The task was to identify, among 9 crystals that contain aluminium, a crystal with an elastic constant C33 of 243 GPa ± 10 GPa. I calculated candidates one by one using PET-OMAD-S in UPET 0.3.1.

The table below gives the formation energy of each candidate, taken from earlier calculations.

| candidate | formation energy (eV/atom) |
|---|---|
| Sc2AlBN4 (P4/mmm) | -0.8343 |
| ZnAl4As4S (R3m) | -0.5035 |
| Al2HgTe4 (I-4) | -0.3362 |
| Ti2Al5W (P4/mmm) | -0.2610 |
| AlIn2SbAs2 (I-4m2) | -0.1956 |
| Al6Cu3Ir (P3m1) | -0.3816 |
| Al2Ga3InN6 (P-4m2) | -0.7685 |
| ScAlB2N4 (P3m1) | -0.9311 |
| Al2SbAs (R3m) | -0.2407 |

I guide the choice by a trend seen in earlier results for crystals that contain aluminium: those with a higher formation energy mostly have a lower elastic constant C33.

My first calculation was for ZnAl4As4S. It gave 131 GPa.

The result is below the target. Next came Sc2AlBN4, with a lower formation energy of -0.8343 eV/atom, which gave 370 GPa.

Since the value exceeds the target, I took Al2Ga3InN6, whose formation energy is higher at -0.7685 eV/atom. The result was 242 GPa.

With this result inside the tolerance, I have found the crystal, after three runs.